### Determination of the strain along [1-100] under uniaxial stress that yields a prescribed density in WMoTe2S2 (P-6m2)

The strain along [1-100] under uniaxial stress at which the density of WMoTe2S2 (P-6m2) reaches 7.53 g/cm³, within 0.01 g/cm³, is sought here by calculations with rVV10 in the unnamed code. The settings considered here are restricted to -4.5, -3, -1.5 and 0 %.

The search is begun at 0 %, where 7.46 g/cm³ is found.

It is known that stretching a crystal usually lowers its density. With the current value too low, the calculation was therefore repeated at -1.5 %, which yielded 7.53 g/cm³.

The result is therefore sufficiently close to the target of 7.53 g/cm³, and no further runs were needed.